Search among 13 crystals that contain tin for a mean nearest-neighbour distance of 2.13 Å, within 0.04 Å. Each candidate is calculated separately with PBEsol, using VASP.

For each candidate, the mean atomic mass is already available:

```
candidate           mean atomic mass (u)
Zr2SnPb3O9 (Cm)                     71.1
CdSnPb2Se4 (R3m)                   120.2
K4SnI6 (Pbam)                       94.2
MgAuSn (P6_3mc)                    113.3
In2NiPdSn4 (P-3m1)                 108.7
Sn2TeS (C2/m)                       99.3
SnPbO3 (Amm2)                       74.8
Si2SnN4 (Imma)                      33.0
CdSnP2 (I-42d)                      73.3
ZrHfSn2O6 (R3m)                     60.3
Zn2SnO4 (Pbam)                      44.8
WSn3O8 (Pmmm)                       55.7
Zr3Sn3N8 (R3)                       53.0
```

Earlier results for crystals that contain tin show that those with a higher mean atomic mass mostly have a larger mean nearest-neighbour distance. This guides the choice of the next candidate.

For CdSnP2, the first candidate, the calculated mean nearest-neighbour distance is 2.53 Å. The last result is too high, so the next candidate has a lower mean atomic mass: Zr3Sn3N8, with 53.0 u. It gives 2.05 Å. From the last two results, a straight line places the target near a mean atomic mass of 56.4 u. Nearest among those left: WSn3O8 (55.7 u). Result: 2.04 Å. The result for WSn3O8 moved away from the target, against the rule of thumb. The mean atomic mass is therefore not all that counts. The search continues. Since the value is below the target, we move to a higher mean atomic mass and take ZrHfSn2O6, whose mean atomic mass is 60.3 u. The result is 2.06 Å. Too low. Next is a crystal with a higher mean atomic mass, namely Zr2SnPb3O9 (71.1 u), which gives 2.11 Å. With 2.11 Å, Zr2SnPb3O9 fulfils the condition after five runs.